Calculations with PBE+D3 in CP2K 2026.2 are carried out at several settings of biaxial strain in the (0001) plane in order to determine where the density of In5AsP4 (R3m) reaches 4.92 g/cm³, within 0.02 g/cm³. Calculations are available only at the following settings: -3, -1.5, 0, +1.5 and +3 %.

A first calculation is carried out at +3 %. It gives 4.61 g/cm³. At this stage the result is too low. It is known that stretching a crystal usually lowers its density. The search therefore moves to +1.5 %, where the calculated value is 4.70 g/cm³. The straight line through the two latest results crosses the target at about −2.2 %. Accordingly, the next run is made at −1.5 %, the closest available setting. It gives 4.91 g/cm³. This value agrees with the target of 4.92 g/cm³ within the tolerance, so no further run is required.

For reference, all runs described above are summarised below in chronological order.

| strain (%) | density (g/cm³) |
|---|---|
| 3 | 4.61 |
| 1.5 | 4.70 |
| −1.5 | 4.91 |